We search 10 crystals that contain copper for a c-axis lattice thermal conductivity at 300 K of 9.58 W/(m K). The tolerance is 1.00 W/(m K). Candidates are calculated one at a time with PET-MAD-S 1.6 in UPET. The following table lists the Debye temperature of the candidates. All values come from earlier calculations.

| candidate | structure | elastic Debye temperature (K) |
|---|---|---|
| Cu2AgPSe4 | I-42m | 232.85 |
| Cu2AgAsSe4 | I-42m | 209.05 |
| Tl2CuAgTe4 | I-4 | 147.88 |
| Cu2AgSbSe4 | I-42m | 190.14 |
| CuGeAsSe | R3m | 281.33 |
| CuScO2 | R-3m | 479.89 |
| InCuO2 | R-3m | 335.61 |
| CuScO2 | P6_3/mmc | 483.31 |
| GaCuSe2 | I-42d | 267.32 |
| CuGeAsTe | R3m | 236.61 |

The trend holds within crystals that contain copper. Earlier results link a higher Debye temperature to a higher c-axis lattice thermal conductivity at 300 K in most cases. So the Debye temperature guides the choice. Starting with Tl2CuAgTe4, we obtain 2.78 W/(m K). Too low. The next choice is Cu2AgAsSe4, whose Debye temperature is higher, at 209.05 K. Its result is 1.16 W/(m K). This goes against the rule of thumb: Cu2AgAsSe4 lies further from the target. The Debye temperature alone does not decide the outcome. We go on. We are below the target. We pick a crystal with a higher Debye temperature. That is CuGeAsSe, with 281.33 K, and it gives 9.40 W/(m K). This is the crystal we wanted. No further candidates are needed.